At which biaxial strain in the (001) plane does the band gap of MgZn3O4 (Cm) reach 3.50 eV, within 0.02 eV? PBE0@PBE calculations in GPAW answer this. The crystal structures were relaxed with PBE beforehand. Calculations are available only at the following settings: 0, +1.5, +3 and +4.5 %.

At 0 %, the first run yields 3.76 eV.

Because the first setting lay at the limit of the range and the value came out too high, only one side is left to search. The run at +3 % gives 3.51 eV.

The result meets the target of 3.50 eV within the tolerance, so no further run is needed. The search took two runs.